TaB2 (P6/mmm): setting Fermi velocity by pressure

At which pressure does TaB2 (P6/mmm) reach a Fermi velocity of 9.040 ×10⁵ m/s, within 0.010 ×10⁵ m/s? Runs with PBEsol in FLEUR answer this. Runs are possible only at 0, 2, 4 and 8 GPa.

Run 1: 0 GPa, result 8.901 ×10⁵ m/s.

Run one sat at the edge of the available settings and came out too low. With one side left to search, 2 GPa is next. Result: 8.971 ×10⁵ m/s.

Drawing a line through the last two results gives about 4.0 GPa. At 4 GPa the result is 9.038 ×10⁵ m/s.

This result is close enough to 9.040 ×10⁵ m/s, and the search ends.